**Search over pressure for a set volume per atom of FeNi3 (Cu3Au type)**

The question is which pressure brings the volume per atom of FeNi3 (Cu3Au type) to 10.73 Å³, within 0.03 Å³. Calculations with PBE in the unnamed plane-wave code answer it. The available settings are -2, -1, 0, 0.3, 0.7, 1.5, 3, 5, 7.5 and 10 GPa. No others can be run.

The search starts at 0.3 GPa. The result is 11.11 Å³. The value so far is too high. It is known that pressure lowers the volume per atom. This points to 5 GPa. The run there gave 10.87 Å³. A straight line through the last two results points to roughly 7.74 GPa. The next run uses 7.5 GPa, the nearest setting. It yields 10.75 Å³. This is within the tolerance. The search ends.